Searching crystals that contain zinc for a given minimum optical phonon frequency

Among 10 crystals that contain zinc I want to find one with a minimum optical phonon frequency of 47 cm⁻¹, within 2 cm⁻¹. The minimum optical phonon frequency is computed with PET-OMAD-S in UPET for one candidate after another.

I start from the bulk modulus of the candidates, which is known from earlier calculations:

\begin{tabular}{lrr}
\hline
candidate & structure & bulk modulus (GPa) \\
\hline
Mg2ZnAsP & P3m1 & 64.7 \\
Zn3Cd2Te3Se2 & R3m & 48.6 \\
Zn2CdHg3Se3S3 & P31m & 58.3 \\
Zn2CdSe3 & I-4m2 & 57.5 \\
ZnCdHgSe3 & Imm2 & 54.3 \\
MgZn2CdS4 & Pm & 64.9 \\
Zn5Te3Se2 & R3m & 53.4 \\
MgZnCdTe3 & P6\_3mc & 40.0 \\
Cu2ZnSnS4 & I-42m & 76.3 \\
Zn6TeS5 & Cm & 69.4 \\
\hline
\end{tabular}

Within crystals that contain zinc, earlier results point to a trend: the bulk modulus and the minimum optical phonon frequency mostly increase together. I choose the next candidate with this in mind. The first candidate is Zn3Cd2Te3Se2. It gives 26 cm⁻¹. The value falls short, so I look for a higher bulk modulus and pick Zn2CdSe3, at 57.5 GPa. Its result is 48 cm⁻¹. That meets the target 47 cm⁻¹ within the tolerance, so the search ends with this crystal.